Here, 11 crystals of space group Pmn2_1 are candidates, and the task is to find one whose band gap is 2.1 eV, within 0.2 eV. Band gap is calculated for each in turn with HSE06@PBE in GPAW 26.7.0. Structures used here come from an earlier relaxation with r2SCAN.

The table lists the mean atomic mass of each candidate, which is already known.

| candidate | mean atomic mass (u) |
|---|---|
| Mg2GaAgSe4 | 67.76 |
| BeSiN2 | 16.28 |
| Cd2TeS | 96.12 |
| MgCd2S3 | 57.55 |
| Cd3WN4 | 72.14 |
| Ag3PS4 | 60.35 |
| GaHO2 | 25.68 |
| InHO2 | 36.96 |
| CdHgS2 | 94.28 |
| AlHO2 | 15.00 |
| AlBAs2 | 46.91 |

Among crystals of space group Pmn2_1, a higher mean atomic mass has mostly gone with a smaller band gap in earlier results. The search uses this as a guide. CdHgS2 is the first candidate. Its band gap is 1.2 eV. Since the result is too low, Mg2GaAgSe4 is chosen for its lower mean atomic mass (67.76 u). It gives 2.5 eV. From a linear estimate through the last two results, the target lies near a mean atomic mass of 75.92 u. The closest remaining candidate is Cd3WN4, at 72.14 u, giving 2.1 eV. This meets the target: Cd3WN4 gives 2.1 eV, after three runs.